# Choice of biaxial strain in the (001) plane for a required volume per atom in AuSn8Sb (C222)

This memo tracks a search on AuSn8Sb (C222). The biaxial strain in the (001) plane is varied until the volume per atom is 26.17 Å³ within 0.02 Å³. All runs use PET-OMAD-S in UPET 0.3.1. The calculations cover -2.4, -1.6, -0.8 and 0 %. No other settings are available.

The first run is at 0 %. It gives 26.59 Å³. The last result was too high. The next step follows because stretching a crystal usually gives it more volume. It is -1.6 %, which gives 26.29 Å³.

By a straight line through the last two results, the target lies at about -2.24 %. Closest setting: -2.4 %. It gives 26.16 Å³. The target was 26.17 Å³. This result is within the tolerance, so the search stops.